Screening crystals that contain hydrogen for a chosen minimum direct gap

The task is to find, among 8 crystals that contain hydrogen, a crystal with a minimum direct gap of 1.3 eV, give or take 0.1 eV. We compute the candidates one by one with HSE06@PBE in GPAW. Geometries were taken from an earlier relaxation with r2SCAN+D3(BJ). For all candidates, the mean atomic mass is known in advance:

| candidate | mean atomic mass (u) |
|---|---|
| SiH (P-3m1) | 14.5 |
| H2SeO4 (P2_12_12_1) | 20.7 |
| H2Se (P4_2nm) | 27.0 |
| SrPbH4 (P4/nmm) | 49.8 |
| MgCdH4O4 (C2/m) | 20.5 |
| CdH2O2 (P-3m1) | 29.3 |
| MgH2O2 (P-3m1) | 11.7 |
| H2SO3 (P1) | 13.7 |

Among crystals that contain hydrogen, mean atomic mass and minimum direct gap mostly move in opposite directions: a higher mean atomic mass tends to mean a smaller minimum direct gap. This guides our choice. For MgCdH4O4, the first candidate, the minimum direct gap is 4.7 eV. Above target. SrPbH4 has a higher mean atomic mass, 49.8 u, and gives 1.3 eV. The result meets the target of 1.3 eV, so this is our crystal.